The task is to find, among 8 crystals of space group I-4m2 that contain phosphorus, one whose bulk modulus equals 58.28 GPa to within 1.00 GPa. Candidates are calculated one after another with r2SCAN, using the unnamed code.

The following table gives the formation energy for every candidate, taken from earlier calculations.

```json
[
  {"candidate": "Sc2AsPO8", "formation energy (eV/atom)": -2.820},
  {"candidate": "In3AsP2", "formation energy (eV/atom)": -0.376},
  {"candidate": "Ga3As2P", "formation energy (eV/atom)": -0.472},
  {"candidate": "Ga2CuPSe2", "formation energy (eV/atom)": -0.548},
  {"candidate": "In3Sb2P", "formation energy (eV/atom)": -0.225},
  {"candidate": "In3SbP2", "formation energy (eV/atom)": -0.271},
  {"candidate": "Ga2CuPS2", "formation energy (eV/atom)": -0.645},
  {"candidate": "Al3As2P", "formation energy (eV/atom)": -0.665}
]
```

In crystals of space group I-4m2 that contain phosphorus, as earlier calculations show, a higher formation energy mostly coincides with a lower bulk modulus. The search takes this tendency as its guide.

The first candidate is Sc2AsPO8, whose bulk modulus comes out as 165.63 GPa. Too high, then. Moving to a higher formation energy leads to In3SbP2 (−0.271 eV/atom), for which the calculation returns 58.29 GPa. That matches the target of 58.28 GPa, so this crystal is the one being looked for.